Among 11 films that contain tin, one with a surface energy of 0.490 J/m², within 0.030 J/m², is sought. Calculations use PBE in Quantum ESPRESSO, one candidate per run. Mean nearest-neighbour distance for each candidate, from earlier calculations:

| candidate | crystal structure | film | mean nearest-neighbour distance (Å) |
|---|---|---|---|
| NiCuAgSn(110) | F-43m | 4.4 Å | 2.6198 |
| SnGeSiC(11-20) | R3m | 5.7 Å | 2.0621 |
| Li2SnPb(110) | Heusler | 7.4 Å | 2.9962 |
| SnSiO4(110) | I4_1/amd | 11.6 Å | 1.7331 |
| SnBi(100) | I-4m2 | 15.5 Å | 3.1654 |
| ZnSnO3(100) | C2/m | 12.6 Å | 1.9832 |
| PdPtSn8(100) | C222 | 6.5 Å | 2.7797 |
| AuSn4(001) | Ccce | 9.8 Å | 2.8263 |
| TiSnO4(010) | Cmmm | 6.7 Å | 1.9620 |
| SnPb2S3(010) | P2_1/m | 6.3 Å | 2.6253 |
| SnF2(001) | P4_12_12 | 8.5 Å | 2.1091 |

For films that contain tin, earlier results show that those with a larger mean nearest-neighbour distance mostly have a lower surface energy. The next candidate is chosen on this basis.

First run: NiCuAgSn(110), giving 0.801 J/m².

Since the value exceeds the target, SnBi(100) is chosen next for its larger mean nearest-neighbour distance of 3.1654 Å. Result: 0.248 J/m².

A straight line through the last two results places the target at a mean nearest-neighbour distance of about 2.9266 Å. Of the remaining candidates, Li2SnPb(110) is nearest, at 2.9962 Å, and gives 0.475 J/m².

This crystal satisfies the requirement, so no further candidates are checked. Total: three runs.